For Li2O (antifluorite), which biaxial strain in the (110) plane gives a band gap of 6.65 eV within 0.01 eV? Calculations with HSE06 in the unnamed plane-wave code answer this. Before these calculations, the structures were relaxed with r2SCAN. The run grid is fixed at 0, +0.8, +1.6 and +2.4 %. Points between these settings cannot be run.

At +1.6 %, the first calculation gives 6.55 eV.

The value is below target. To find the direction, we run at 0 %. Result: 6.65 eV. This falls within the tolerance, and the search is done.